## Finding the share of Se replaced by S that gives Al2TeSe (single layer) a chosen lattice parameter a

The goal here is to find the share of Se replaced by S at which Al2TeSe (single layer) has a lattice parameter a of 3.8329 Å, within 0.0050 Å. We answer this with WC, using GPAW. The set of allowed settings is limited to 0, 33.3, 66.7 and 100 %.

As a starting point, we take 33.3 %. The result is 3.8619 Å. The value is above the target. With only one run, the direction is not yet known, so we try 0 % next, which gives 3.8929 Å. A linear estimate from the last two runs puts the target near 64 %. The nearest setting we can use is 66.7 %. It gives 3.8313 Å. With 3.8313 Å at 66.7 %, the target is reached, and the search is complete.